The task is to find the share of K replaced by Na at which the bulk modulus of KH (rock salt) reaches 17.95 GPa, within 0.40 GPa. This is answered by calculations with PBEsol in Quantum ESPRESSO. The settings for which runs can be made are limited to 0, 25, 50, 75 and 100 %. Values between or beyond these cannot be calculated.

Starting at 50 %, the calculation gives 18.59 GPa. This exceeds the target. To learn which way to go, a second run is made at 0 %, which gives 15.40 GPa. As the target lies between the results at 0 % and 50 %, a setting between them, 25 %, is tried next. It gives 16.81 GPa. Since 25 % and 50 % are adjacent settings whose results enclose the target of 17.95 GPa, and neither lies within the tolerance, no suitable setting exists. The best available is 50 %, giving 18.59 GPa. A linear estimate between the two results puts the target at about 41 %.